# Finding the biaxial strain in the (001) plane that gives Co3S4 (Fd-3m) a chosen mean nearest-neighbour distance

What biaxial strain in the (001) plane brings the mean nearest-neighbour distance of Co3S4 (Fd-3m) to 2.1382 Å? We accept anything within 0.0008 Å and find it with PBEsol calculations in the unnamed code. The list of possible settings is short: 0, +0.75, +1.5 and +2.25 %. Nothing outside that list can be run.

At 0 %, our first calculation comes out at 2.1287 Å. The value so far is too low. We know that stretching a crystal usually moves its atoms apart, so the next setting should be on the side this points to. That is +1.5 %, and it gives 2.1387 Å.

This is close enough to 2.1382 Å, and we can stop after two runs. Interpolating between the runs, the value of exactly 2.1382 Å would sit at about +1.425 %.